We look for a crystal among 11 crystals of two elements with a mean nearest-neighbour distance of 1.94 Å. A result within 0.03 Å counts. Each candidate is calculated on its own with HSE06 in the unnamed code. For each candidate, the mean atomic mass is known in advance. The values are listed here.

```
candidate           mean atomic mass (u)
NbO2 (I4_1/amd)                    41.63
TiO2 (I4_1/amd)                    26.62
CoTe2 (CdI2 type)                 104.71
MoC (WC type)                      53.98
TaCu2 (Immm)                      102.68
InCl (Cmcm)                        75.13
RuGe2 (I4/mcm)                     82.11
VMo3 (Fm-3m)                       84.70
Ru3W (P6_3/mmc)                   121.76
LaO2 (I4/mmm)                      56.97
GaSb (zinc blende)                 95.74
```

Among crystals of two elements, a higher mean atomic mass mostly goes with a larger mean nearest-neighbour distance. This is known from earlier results. It guided my choice. First we calculate Ru3W. It gives 2.67 Å. That value is too high. We move to a lower mean atomic mass and take LaO2, whose mean atomic mass is 56.97 u. The result is 2.13 Å. A linear estimate from the last two results gives a mean atomic mass of about 34.17 u. NbO2 is the closest of the remaining candidates, with 41.63 u. It gives 2.00 Å. A straight line through the last two results puts the target at a mean atomic mass of about 34.55 u. Of the crystals left, TiO2 comes closest, at 26.62 u. It gives 1.93 Å. This is within the tolerance of the target. So this is the crystal we were looking for.